We seek the pressure that brings the density of In12CuAg2Au (Pmm2) to 8.083 g/cm³. The tolerance is 0.010 g/cm³. Calculations use PET-MAD-S 1.6 in UPET 0.3.1. Calculations are available only at 0, 0.5, 1 and 2 GPa.

Run one uses 0 GPa and gives 7.935 g/cm³. Because pressure raises the density, a result that is too low points to 1 GPa. That setting gives 8.080 g/cm³. It matches the target of 8.083 g/cm³ within the tolerance. No further runs are needed.